# Finding the biaxial strain in the (0001) plane that gives WSeS (P-6m2) the wanted in-plane stress

We look for the biaxial strain in the (0001) plane that brings the in-plane stress of WSeS (P-6m2) to 4.587 GPa, to within 0.500 GPa, calculating with GFN1-xTB in tblite 0.8.0. The settings available for the runs were -2.4, -1.2, +1.2 and +2.4 %, and no others.

The search begins at -2.4 %, with a result of -5.830 GPa. The value so far is too low. Since more stretching needs more tensile stress, the next setting should lie on the side that corrects this, so we try -1.2 %, which gives -2.781 GPa. Going by a straight line through the last two runs, the target lies at about +1.7 %. So the next run is at +1.2 %, the nearest possible setting, which gives 2.523 GPa. A straight line through the last two runs reaches the target at about +2.1 %. The nearest available setting is +2.4 %, which gives 4.842 GPa. That is close enough to the target of 4.587 GPa, and the search stops after four runs.